The target is a longitudinal speed of sound of 2.87 km/s, within 0.20 km/s, among 11 crystals that contain germanium. Calculations with PET-OMAD-S in UPET were done for one candidate at a time.

The table below gives the mean atomic mass of every candidate, which was known beforehand.

```
candidate	structure	mean atomic mass (u)
Si3GeC2	C222_1	30.2
Be2GeSnP4	I-4	41.7
Ge7Sn	Pmn2_1	78.4
Zr3WSi5Ge3	P2	68.0
Ge7C	C2/m	65.1
Pt2SiGe	P2_1/c	122.7
Si9Ge	R3m	32.5
GePb3	P2/m	173.6
Si3Ge5Sn2	R3m	68.5
Si4Ge6SnPb	Pm	72.8
SiGe3Sn2	P3m1	80.6
```

For crystals that contain germanium, earlier results suggest that a higher mean atomic mass usually goes with a lower longitudinal speed of sound. This trend helped to decide which candidate to try next. The calculation for Si3GeC2, the first candidate, gives 8.88 km/s. Since the result is too high, I moved to GePb3, whose mean atomic mass is higher at 173.6 u, and this gives 2.17 km/s. The value is below the target, so the next candidate has a lower mean atomic mass. This is Pt2SiGe (122.7 u), which gives 4.37 km/s. The closest result obtained was 2.17 km/s, for GePb3. According to the trend in the results and the guiding rule, a mean atomic mass between 122.7 u and 173.6 u would be needed, but no candidate left to try had a value in that range, and so the search was brought to an end at this point.